Which of 12 crystals that contain tellurium has a density of 5.405 g/cm³, within 0.100 g/cm³? We calculate the density for one candidate at a time, using PBE in VASP. The following table lists the mean atomic mass of the candidates, which is already known.

<table>
<tr><th>candidate</th><th>structure</th><th>mean atomic mass (u)</th></tr>
<tr><td>GeSb2Te4</td><td>P4/mmm</td><td>118.08</td></tr>
<tr><td>Bi6Te</td><td>P1</td><td>197.35</td></tr>
<tr><td>Mg2CdTe3</td><td>P3m1</td><td>90.64</td></tr>
<tr><td>MgZn4Te</td><td>P-3m1</td><td>68.90</td></tr>
<tr><td>CdTeSe3</td><td>R-3m</td><td>95.38</td></tr>
<tr><td>Be3TeF4</td><td>P1</td><td>28.83</td></tr>
<tr><td>Ti2SnTe2</td><td>Immm</td><td>93.93</td></tr>
<tr><td>Li3TeH</td><td>Pm-3m</td><td>29.89</td></tr>
<tr><td>GeSnTe3</td><td>R3c</td><td>114.83</td></tr>
<tr><td>NbSnTe4</td><td>F-43m</td><td>120.34</td></tr>
<tr><td>Sn2TeS</td><td>P6_3/mmc</td><td>99.27</td></tr>
<tr><td>HfGa2Te3</td><td>I4/mmm</td><td>116.79</td></tr>
</table>

For crystals that contain tellurium, earlier results show that the mean atomic mass and the density mostly rise together. So a higher mean atomic mass points to a higher density. I chose candidates with this in mind.

For Be3TeF4, the first candidate, we get 2.723 g/cm³.

Since the result is too low, we look for a higher mean atomic mass. Sn2TeS has 99.27 u. Its result is 5.641 g/cm³.

The last two results give a linear estimate of about 93.57 u for the mean atomic mass. Among those left, Ti2SnTe2 is nearest, at 93.93 u. It gives 6.778 g/cm³.

With Ti2SnTe2, we got further from the target. This does not fit the rule of thumb. The mean atomic mass is only part of the story. The search continues. Since the result is too high, we look for a lower mean atomic mass. Li3TeH has 29.89 u. Its result is 3.381 g/cm³.

A linear estimate from the last two results gives a mean atomic mass of about 68.05 u. MgZn4Te is the closest of the remaining candidates, with 68.90 u. It gives 5.438 g/cm³.

The value is close enough to 5.405 g/cm³. This crystal is the answer.